# Screening crystals of space group P-3m1 that contain oxygen for a chosen density

Here 8 crystals of space group P-3m1 that contain oxygen are screened for a density of 7.75 g/cm³, with a tolerance of 0.10 g/cm³, by calculating one candidate after the other with SevenNet-0 in SevenNet. The mean atomic mass, known beforehand for all candidates, is given in the table below.

<table>
<tr><th>candidate</th><th>mean atomic mass (u)</th></tr>
<tr><td>Sr3Sc2HfO9</td><td>45.02</td></tr>
<tr><td>Sr3Sc2ZrO9</td><td>39.20</td></tr>
<tr><td>Sr3Sc2TiO9</td><td>36.31</td></tr>
<tr><td>Gd2SeO2</td><td>85.09</td></tr>
<tr><td>Ba3Sc2HfO9</td><td>54.96</td></tr>
<tr><td>Zr3SnPb2O9</td><td>63.38</td></tr>
<tr><td>AlInCu2O4</td><td>41.61</td></tr>
<tr><td>Ba3Ti2TaO9</td><td>55.51</td></tr>
</table>

Among crystals of space group P-3m1 that contain oxygen, earlier results indicate that a higher mean atomic mass usually goes with a higher density. That trend is used to guide the search. The search begins with Sr3Sc2HfO9, for which the density is 5.27 g/cm³. That is too low, so the next candidate should have a mean atomic mass that is higher: Gd2SeO2, with 85.09 u. It gives 7.72 g/cm³. That matches the target of 7.75 g/cm³, and the search ends after two runs.